For La2AlFeO6 (P4/mmm), the pressure was varied to bring the lattice parameter c to 7.55 Å, within 0.01 Å. Each run was a CHGNet 0.3.0 calculation in the chgnet package. Because runs were possible at 0, 5, 10 and 20 GPa only, the search was restricted to this set of settings.

At 0 GPa, the first calculation gave 7.76 Å.

At this point the value was too high. From physics, pressure usually shortens the lattice parameters. Following this, 10 GPa was run next and gave 7.63 Å.

From a straight line through the two most recent runs, the target lay at about 16.2 GPa. The next run was made at 20 GPa, the nearest available setting, and gave 7.54 Å.

This result was close enough to the target of 7.55 Å, and the search was stopped after three runs.

The following table summarises the runs described above in the order in which they were performed.

```json
[
  {"pressure (GPa)": 0, "c (Å)": 7.76},
  {"pressure (GPa)": 10, "c (Å)": 7.63},
  {"pressure (GPa)": 20, "c (Å)": 7.54}
]
```